Using AM05 in VASP, we seek the biaxial strain in the (100) plane for which the density of SnO2 (rutile) comes to 6.966 g/cm³, allowing a tolerance of 0.010 g/cm³. Only the settings -3, -1.5, 0, +1.5 and +3 % were available for the calculations, and any answer must be drawn from them.

Starting at 0 %, the calculation returns 6.812 g/cm³.

The value so far was too low. Because stretching a crystal usually lowers its density, the next run used −3 %, which gave 6.966 g/cm³.

The result falls within the tolerance, which ends the search after two runs.